Candidate selection for a required volume per atom among crystals that contain antimony

The task is to find which of 12 crystals that contain antimony has a volume per atom of 14.635 Å³, to within 0.700 Å³. The volume per atom is calculated for one candidate at a time with PBE in VASP. Each candidate's mean atomic mass is known in advance, as shown here.

| candidate | structure | mean atomic mass (u) |
|---|---|---|
| GeSnSb2Te2Se3 | Cm | 103.00 |
| BiSb | NiAs type | 165.37 |
| Si2GeSb4 | P2_1/m | 87.98 |
| MgZn2SbP | P4mm | 61.56 |
| LaFe4Sb12 | Im-3 | 107.26 |
| Ca2TaSbO6 | I4/m | 47.89 |
| La4Mn3Sb8 | P-4m2 | 112.97 |
| NaSbF4 | R-3m | 36.79 |
| LaYSb2 | R-3m | 117.83 |
| GeSb2Te2Se2 | I-4m2 | 104.18 |
| GaSbO4 | P3_121 | 42.58 |
| La2CuAgSb4 | P-4m2 | 117.03 |

Among crystals that contain antimony, a higher mean atomic mass has generally gone with a larger volume per atom in earlier results, and the search is steered accordingly. LaYSb2 was calculated first and gives 32.388 Å³. Being too high, this points towards a lower mean atomic mass. The candidate NaSbF4, with a mean atomic mass of 36.79 u, gives 14.863 Å³. This crystal meets the requirement, and no further candidates need checking.